We look for the biaxial strain in the (0001) plane that brings the mean nearest-neighbour distance of Al3In2As2P3 (R3m) to 2.4212 Å, with a tolerance of 0.0007 Å, using PET-OMAD-S calculations in UPET. Calculations can only be run at the following settings: 0, +0.8, +1.6 and +2.4 %.

The first calculation is made at 0 % and gives 2.4117 Å. The current value is too low, and stretching a crystal usually moves its atoms apart. This points towards +1.6 %, where the result is 2.4217 Å.

This is within the tolerance, so the search stops here. Interpolated between the runs, the value of exactly 2.4212 Å lies at about +1.520 %.